We are looking for a crystal among 14 crystals that contain cadmium whose maximum zone-centre phonon frequency without LO shift is 268 cm⁻¹, to within 20 cm⁻¹. Each candidate is calculated with SevenNet-l3i5 in SevenNet 0.13.0, one after the other. The table below lists the volume per atom of each candidate, taken from earlier calculations.

| candidate | volume per atom (Å³) |
|---|---|
| CdHg4S5 (Imm2) | 26.956 |
| CdSnO3 (R32) | 13.534 |
| Al2Cd4CuIr (R3m) | 19.654 |
| NbGaCd2O6 (P4/mmm) | 12.502 |
| Sr2Cd5Co5 (P-6m2) | 20.392 |
| ZnCd2CuO4 (P3m1) | 14.443 |
| YCd4PO4 (P4/mmm) | 16.937 |
| BeCd2Se2S (I-4m2) | 24.203 |
| CdHg4Te5 (Imm2) | 36.843 |
| Ga2CdSnO6 (P-6m2) | 13.204 |
| Ga2CdSiO6 (P-6m2) | 12.360 |
| La2CdCu2 (Cmmm) | 24.495 |
| V2CdGeO6 (R3) | 12.264 |
| Mg2Cd2TeSe3 (Pmm2) | 30.033 |

Within crystals that contain cadmium, earlier results link a larger volume per atom to a lower maximum zone-centre phonon frequency without LO shift in most cases. This relation shapes the choice of candidates.

The first candidate is YCd4PO4, and its maximum zone-centre phonon frequency without LO shift comes out as 429 cm⁻¹. The result is above the target, which points to a crystal with a larger volume per atom. Next is Sr2Cd5Co5 (20.392 Å³), giving 315 cm⁻¹. Since the value is too high, we picked BeCd2Se2S, which has a larger volume per atom of 24.203 Å³. The result is 477 cm⁻¹. The result for BeCd2Se2S moved away from the target, against the rule of thumb, so the volume per atom is not all that counts. Since the value is too high, we picked Mg2Cd2TeSe3, which has a larger volume per atom of 30.033 Å³. The result is 266 cm⁻¹. This crystal is the one we were looking for, so the search stops here.